Problem: find the pressure for which the calculated density of CoPt2RuSi4 (Pm) lies within 0.010 g/cm³ of 10.230 g/cm³. Method: PBEsol, in VASP. Only the following settings are available for runs: 0, 1.5, 3, 4.5 and 6 GPa.

A first calculation at 4.5 GPa yields 10.303 g/cm³. Our current result is too high. We know that pressure raises the density, and this tells us to move to 1.5 GPa. There the value is 10.162 g/cm³.

From a straight line through the last two points we estimate 2.9 GPa. The closest setting available is 3 GPa, giving 10.233 g/cm³. The value falls within the tolerance, so no further runs are needed. In all, the search took three runs.